## Determination of the strain along [0001] under uniaxial stress at which AlN (wurtzite) attains a target volume per atom

Calculations with MEAM in LAMMPS were used to establish the strain along [0001] under uniaxial stress at which AlN (wurtzite) attained a volume per atom of 10.53 Å³, with a tolerance of 0.01 Å³. The grid of settings comprised -1.2, 0, +1.2 and +2.4 % only.

Starting at 0 %, we obtained 10.44 Å³. The value obtained so far was too low. Since stretching a crystal usually gives it more volume, the next run used +1.2 %, which gave 10.48 Å³. From the last two points, a linear estimate put the target at roughly +2.7 %. The closest setting, +2.4 %, was used next and gave 10.53 Å³. With this result inside the tolerance, the search ended.